We search 14 crystals that contain scandium for a formation energy of -2.51 eV/atom, allowing 0.10 eV/atom. The formation energy of each candidate is computed separately with MACE-MPA-0 in MACE. Below is the volume per atom of each candidate, as obtained in earlier calculations.

```
candidate	structure	volume per atom (Å³)
ScGa4In3O12	C2/m	11.850
Sc3TaO7	C222_1	11.977
ScNb2	P6_3/mmc	19.390
ScAl3In2N6	P31m	12.919
Sc3AlGa4O12	P1	11.679
LaScCO	R3m	15.285
Sc2ZnSnO6	P-6m2	12.525
Sc2GeSnO6	R3	12.830
Y2ScAlN4	P4mm	12.806
Sc2In	P6_3/mmc	23.334
ScGa2	P6/mmm	17.868
ScAlAg2	Heusler	18.052
ScZnAu6	C2/m	17.797
LaSc3B	Pm-3m	22.619
```

Earlier results for crystals that contain scandium show that those with a larger volume per atom mostly have a higher formation energy. This guides the choice of candidates.

First, Sc3TaO7: the result is -3.43 eV/atom.

This is too low, so the next candidate has a larger volume per atom: ScAl3In2N6, with 12.919 Å³. It gives -0.91 eV/atom.

A linear estimate from the last two results gives a volume per atom of about 12.321 Å³. The closest remaining candidate is Sc2ZnSnO6, at 12.525 Å³, which yields -2.49 eV/atom.

This is within the tolerance, so this crystal is the one sought.